The aim is to find, by calculation with PBE in CP2K 2026.2, the pressure for which the volume per atom of InN (rock salt) equals 13.21 Å³ within 0.04 Å³. Calculations are available at 0, 3, 6 and 12 GPa and at no other settings.

At 6 GPa, the starting point, the result is 12.77 Å³. With the current result too low, the next step follows from the fact that pressure lowers the volume per atom. That step is 3 GPa, and its value is 12.98 Å³.

According to a straight line through the two most recent results, the target lies at about −0.3 GPa. Since the nearest setting available is 0 GPa, the next run is made there and gives 13.23 Å³. With this result inside the tolerance, the search stops here, having taken three runs.